Tuning the band gap of ZnGa2Se4 (Ama2) by biaxial strain in the (001) plane

We want the biaxial strain in the (001) plane at which ZnGa2Se4 (Ama2) has a band gap of 1.754 eV, to within 0.003 eV. To find it we run HSE06@PBE in GPAW at several settings. Before these calculations, all structures had been relaxed with PBEsol. Runs are possible only at -1, -0.5, 0, +0.5 and +1 %.

The first run, at 0 %, gives 1.742 eV.

We are below the target and do not yet know which way to move. So the next run is at -0.5 %, which gives 1.753 eV.

This is close enough to the target of 1.754 eV, and the search stops after two runs.